The target is a minimum direct gap of 4.281 eV ± 0.009 eV for CaZnCl4 (single layer). The biaxial strain in its plane is varied and each setting is evaluated with PBE+D4 in CP2K 2026.2. Calculations are available only at the following settings: 0, +0.75, +1.5 and +3 %.

The search starts at 0 %, giving 4.327 eV. An extreme setting was tried first. Its result was too high, which leaves only the settings on one side of it. Of these, +1.5 % is run next and gives 4.243 eV. A linear fit to the two most recent results places the target near +0.82 %. At +0.75 %, the nearest setting available, the result is 4.285 eV. This agrees with the target within the tolerance. The search ends after three runs.

The following table gives each run described above, in the order in which it was made.

```
strain (%)  minimum direct gap (eV)
0                             4.327
1.5                           4.243
0.75                          4.285
```